The question here is which pressure brings the band gap of NaI (rock salt) to 4.64 eV within 0.01 eV, and we address it with r2SCAN in VASP 6.6.1. Runs were possible at 0, 0.5, 1 and 1.5 GPa and at no other settings, which limits the question to these points.

A first calculation at 0 GPa gives 4.48 eV. With the first run at a limit of the range and its value too low, the search could move in one direction only. It turned next to 0.5 GPa, and the result was 4.56 eV. Following a linear estimate of about 1.00 GPa from the last two runs, we take the closest available setting, 1 GPa, which gives 4.64 eV. This meets the target of 4.64 eV within the tolerance, and the search stops.